# Choice of strain along [100] under uniaxial stress for a target mean nearest-neighbour distance in TiWO4 (Cmmm)

Problem: at which strain along [100] under uniaxial stress does the mean nearest-neighbour distance of TiWO4 (Cmmm) reach 1.969 Å, within 0.001 Å? Calculations with LDA in SIESTA 5.4.2 answer this. Admissible settings: 0, +1.2, +2.4 and +3.6 %. No intermediate values can be computed.

First run: 0 %, result 1.953 Å. The last result is too low, and stretching a crystal usually moves its atoms apart. Accordingly, +1.2 % is tried next. It yields 1.962 Å. A straight line through the last two runs reaches the target at about +2.1 %. The nearest available setting is +2.4 %, which gives 1.969 Å. The deviation from the target 1.969 Å is within the tolerance. The search ends here.